The goal is an electron affinity of 3.26 eV, within 0.06 eV. The candidates are 11 films that contain germanium. We calculate them one after the other with LDA, using CP2K. The table below shows the band gap for each candidate. These values come from earlier calculations.

<table>
<tr><th>candidate</th><th>crystal structure</th><th>film</th><th>band gap (eV)</th></tr>
<tr><td>Si3Ge2C(11-20)</td><td>P3m1</td><td>3.6 Å</td><td>0.6</td></tr>
<tr><td>SiGe5(100)</td><td>Imm2</td><td>8.0 Å, H-capped</td><td>1.2</td></tr>
<tr><td>GeSnTe2(100)</td><td>–</td><td>12 Å, Sn at the surface</td><td>0.3</td></tr>
<tr><td>Ge3Sn(11-20)</td><td>R3m</td><td>8.3 Å, H-capped</td><td>0.9</td></tr>
<tr><td>GeSnS2(010)</td><td>Cm</td><td>5.9 Å</td><td>0.5</td></tr>
<tr><td>Si2Ge2SnC(100)</td><td>Imm2</td><td>3.8 Å</td><td>0.9</td></tr>
<tr><td>Si2Ge(11-20)</td><td>P3m1</td><td>3.9 Å, H-capped</td><td>2.2</td></tr>
<tr><td>SiGe(0001)</td><td>P-6m2</td><td>6.4 Å, H-capped</td><td>1.0</td></tr>
<tr><td>Mg2ZnGeO4(110)</td><td>–</td><td>8 Å, Ge at the surface</td><td>2.0</td></tr>
<tr><td>GeSnTeS(11-20)</td><td>R3m</td><td>8.3 Å</td><td>0.7</td></tr>
<tr><td>SiGePbC(11-20)</td><td>P3m1</td><td>3.8 Å</td><td>0.8</td></tr>
</table>

Earlier results for films that contain germanium show a pattern. Those with a larger band gap mostly have a smaller electron affinity. This guides our choice.

1. We start with Si3Ge2C(11-20). Its electron affinity comes out as 4.43 eV.
2. The value is above the target. So the next crystal should have a larger band gap. SiGe5(100) has 1.2 eV, and it gives 2.95 eV.
3. The linear estimate for the band gap is about 1.1 eV. No crystal left matches it exactly. SiGe(0001) comes closest with 1.0 eV and gives 3.16 eV.
4. Too low. We move to a smaller band gap and choose Ge3Sn(11-20), whose band gap is 0.9 eV. The result is 3.27 eV.

This matches the target of 3.26 eV. The search ends here.